The aim is to find the thickness of a film with (100) faces at which the mean nearest-neighbour distance of Nb2AsP (Imm2) reaches 2.4877 Å, within 0.0008 Å. This is determined by calculations with PET-OMAD-S in UPET. Only the settings 5, 6.7, 8.4 and 10 Å can be used for the runs.

The first setting tested was 5 Å, giving 2.4755 Å. The first run was made at the extreme end of the available settings, and its result was too low. Only settings on one side therefore remain, and 6.7 Å was taken next. It gave 2.4782 Å. The last step went in the right direction but not far enough, so the next run was made further on, at 10 Å. It gave 2.4922 Å. The target lies between the results at 6.7 Å and 10 Å, so 8.4 Å, between the two, was tried next. It gave 2.4876 Å. This is within the tolerance of the target, and the search was ended after four runs.